### Among crystals that contain titanium, one crystal with the wanted elastic constant C11

One at a time, 15 crystals that contain titanium are examined with r2SCAN in the unnamed plane-wave code to find a crystal whose elastic constant C11 comes to 154.70 GPa, within 10.00 GPa.

The table below lists the candidates together with their mean nearest-neighbour distance, as obtained in earlier calculations.

| candidate | structure | mean nearest-neighbour distance (Å) |
|---|---|---|
| TiCrSiC3 | P3m1 | 1.9275 |
| Ti2MoCN2 | I4/mmm | 2.1204 |
| TiNbAlC | P-6m2 | 2.3162 |
| TiAlCo2 | P4/mmm | 2.5172 |
| TiNbMo2 | Heusler | 2.7595 |
| TiAlRuW | F-43m | 2.6895 |
| TiWC | P3m1 | 2.1160 |
| Ti2V2Si4As3P | I4mm | 2.5293 |
| Ba2TiPbO6 | P4mm | 2.1448 |
| TiAl | NiAs type | 2.8426 |
| Ti5Se4 | I4/m | 2.5995 |
| TiMo2 | I4/mmm | 2.6942 |
| TiWSiC3 | P3m1 | 1.9493 |
| YTiGa | P4/nmm | 2.8447 |
| TiAlC2 | P4/mmm | 2.1472 |

In crystals that contain titanium, as earlier calculations show, a larger mean nearest-neighbour distance mostly coincides with a lower elastic constant C11. The search takes this tendency as its guide. The search starts with TiWC, which gives 473.05 GPa. With the value above the target, YTiGa is chosen for its larger mean nearest-neighbour distance of 2.8447 Å. Its result is 122.12 GPa. The target should lie near a mean nearest-neighbour distance of 2.7770 Å, by a straight line through the last two results. TiNbMo2 has 2.7595 Å, the nearest value left. The calculation gives 292.56 GPa. A linear estimate from the last two results gives a mean nearest-neighbour distance of about 2.8284 Å. TiAl is nearest among those left. Its mean nearest-neighbour distance is 2.8426 Å, and it gives 149.80 GPa. This crystal is therefore the one sought, and the search ends here.